Finding a target formation energy among crystals of space group Fddd

Using PBE+U in VASP, we calculate the formation energy of 12 crystals of space group Fddd one by one until one reaches -2.04 eV/atom, within 0.07 eV/atom. For each candidate, the volume per atom is already known from previous calculations:

| candidate | volume per atom (Å³) |
|---|---|
| GdOs2B2 | 14.94 |
| Eu2AgGe3 | 25.16 |
| CaMn2As2O10 | 12.37 |
| Na4Ni2O5 | 11.95 |
| EuIr2B2 | 15.40 |
| Ti2MnAgF10 | 15.34 |
| Mn2HgO4 | 12.86 |
| LiMnO2 | 9.61 |
| Cr2Ag4O5 | 13.78 |
| Mn2CdO4 | 12.54 |
| Mn2ZnO4 | 11.30 |
| ZnNi2P2O8 | 11.43 |

For crystals of space group Fddd, previous results suggest a simple guide: where the volume per atom is larger, the formation energy is mostly higher as well. The candidates are picked with this in mind. We begin with Cr2Ag4O5. Its formation energy comes out as -1.03 eV/atom. Since the result lies above the target, we turn to a crystal with a smaller volume per atom. This is LiMnO2, at 9.61 Å³, and it gives -2.17 eV/atom. A linear estimate from the last two results places the target near a volume per atom of 10.09 Å³. The closest remaining candidate is Mn2ZnO4, at 11.30 Å³. It gives -1.98 eV/atom. The result for Mn2ZnO4, -1.98 eV/atom, meets the target. In total the search needed three runs.